For Mg2Si (Fm-3m), the biaxial strain in the plane normal to [111] is sought at which the band gap comes to 0.39 eV, with a tolerance of 0.01 eV. Each run is an r2SCAN calculation in the unnamed plane-wave code. Calculations are available only at -2.74, -2.56, -1.08 and 0 %.

At 0 %, the starting point, the value is 0.45 eV. A value that is too high at the extreme setting of the range leaves only one direction open. The search continued with -2.56 % and obtained 0.27 eV. From a linear estimate through the last two points, the target lies at about -0.85 %. The next run therefore uses -1.08 % and gives 0.38 eV. With this result inside the tolerance, the search is complete.

All runs described in this section are collected in the following table, in the order in which they were performed.

```
strain (%)  band gap (eV)
0                    0.45
-2.56                0.27
-1.08                0.38
```